Calculations with PBEsol in VASP determine at which biaxial strain in the (001) plane the minimum optical phonon frequency of CeO2 (fluorite) reaches 270.54 cm⁻¹ within 1.00 cm⁻¹. Runs exist for 0, +0.75, +1.5 and +2.25 % and for no other setting.

At 0 %, the first run yields 279.76 cm⁻¹. With the first run at an end of the range and its value too high, the remaining candidates all lie on one side. +0.75 % comes next and yields 271.03 cm⁻¹. This meets the target within tolerance, which ends the search.